### Finding the strain along [1-100] under uniaxial stress at which SnS2 (CdI2 type) reaches a target volume per atom

For SnS2 (CdI2 type), the aim is to find the strain along [1-100] under uniaxial stress at which the volume per atom comes to 22.376 Å³, within 0.003 Å³, using PBE+D3(BJ) calculations in Quantum ESPRESSO. Within this work, runs are possible at -2.25, -1.5, -0.75 and 0 % and at no other settings.

With -2.25 % as the first setting, the result is 22.287 Å³. It is known that stretching a crystal usually gives it more volume. With the present value too low, the next run therefore uses -0.75 %, which yields 22.384 Å³. Since the results at -2.25 % and -0.75 % bracket the target, -1.5 % is tried next and gives 22.371 Å³. No setting reaches the target. The neighbouring settings -1.5 % and -0.75 % give results on either side of 22.376 Å³, but neither lies within the tolerance. The closer of the two is -1.5 %, with 22.371 Å³. A straight line between the two results reaches the target at about -1.21 %.